Finding the biaxial strain in the (11-20) plane at which Zn2CdS3 (P3m1) reaches a target density

At which biaxial strain in the (11-20) plane does the density of Zn2CdS3 (P3m1) reach 4.581 g/cm³, within 0.006 g/cm³? We answer this with LDA calculations in SIESTA. In this exercise, calculations are limited to 0, +0.8, +1.6 and +2.4 %.

We start at 0 % and get 4.658 g/cm³. We move to +1.6 %, since the value so far is too high and stretching a crystal usually lowers its density. This run gives 4.584 g/cm³. We are within the tolerance now, so the search stops here after two runs.